The aim is to find the strain along [001] under uniaxial stress at which the transverse strain of LiF (rock salt) reaches -0.165 %, within 0.030 %, using PBE calculations in Quantum ESPRESSO. Runs are possible only at the following settings: -1, -0.5, +0.5 and +1 %.

A first run at -1 % comes out at 0.304 %. So far the result is too high. It is known that a crystal that is stretched in one direction usually shrinks across it. Following this, the search moves to -0.5 % and obtains 0.150 %. The linear estimate through the last two points is about +0.52 %. At +0.5 %, the nearest setting available, the result is -0.146 %. That is close enough to -0.165 %, and the search stops after three runs.